This section looks for the share of Al replaced by Zn at which Al (hcp) has a volume per atom of 16.479 Å³. A deviation of 0.040 Å³ is allowed. The calculations use SevenNet-0 in SevenNet. Runs are possible only at the following settings: 0, 25, 50 and 75 %.

The first run, at 25 %, gives 16.334 Å³. So far the value is too low. A single run cannot show the direction. The next run is at 0 %. It gives 16.457 Å³. This value is close enough to 16.479 Å³. No further runs are needed.